Setting the pressure to obtain a target lattice parameter b for AlBSbN (Pmm2)

In this exercise we ask at which pressure the lattice parameter b of AlBSbN (Pmm2) reaches 3.647 Å, within 0.005 Å. We answer the question with LDA calculations in SIESTA 5.4.2. The calculations in this exercise can only be run at the following settings: 0, 3, 6, 9 and 12 GPa.

A first run at 0 GPa gives a value of 3.740 Å. Our current result is too high, and we know that pressure usually shortens the lattice parameters. This tells us which side of the range to search, and the next run, with 3 GPa, gives 3.712 Å. A straight line through the last two runs reaches the target at about 10.0 GPa. The nearest available setting is 9 GPa, and it gives 3.667 Å. A linear estimate from the last two runs puts the target at roughly 11.7 GPa. The nearest setting available is 12 GPa, which gives 3.649 Å. This meets the target of 3.647 Å within the tolerance, and the search is complete.